A screen of crystals of space group I4/mmm for a chosen density

Using UPET 0.3.1 with PET-OMat-S, we calculate the density of 10 crystals of space group I4/mmm one at a time, until one reaches 10.57 g/cm³ within 0.20 g/cm³.

For guidance, the known mean atomic mass of every candidate is listed here.

| candidate | mean atomic mass (u) |
|---|---|
| SrMnPb2 | 139 |
| MnFe6Co | 56 |
| Cu3Pb | 99 |
| Sn3Te2S | 107 |
| KNi2Se2 | 63 |
| Si2Sn | 58 |
| Ni3Pd | 71 |
| CeGa2Co2 | 79 |
| Sc2MnS4Cl2 | 38 |
| Sr2AgO4 | 50 |

Earlier results for crystals of space group I4/mmm show that those with a higher mean atomic mass mostly have a higher density. This guides the choice of candidates.

1. Starting from MnFe6Co, the calculated density is 8.20 g/cm³.
2. With the result too low, we turn to Cu3Pb, which has a higher mean atomic mass (99 u). Result: 10.55 g/cm³.

That matches the target of 10.57 g/cm³, and the search among crystals stops here.